Locating the biaxial strain in the (001) plane at which InN (zinc blende) attains a given density

The biaxial strain in the (001) plane at which the density of InN (zinc blende) attains 6.852 g/cm³, within 0.010 g/cm³, was located by means of PBE calculations in GPAW 26.7.0. Runs are available at -4.5, -3, -1.5 and 0 % and at no other settings.

We began at 0 %, which yielded 6.689 g/cm³.

It is known that stretching a crystal usually lowers its density. With the current value too low, the search moved to -1.5 %, where the result was 6.766 g/cm³.

A straight line through the last two points reaches the target at about -3.2 %. The nearest available setting is -3 %, which gave 6.855 g/cm³.

The result is within the tolerance, and no further runs were needed. In total the search took three runs.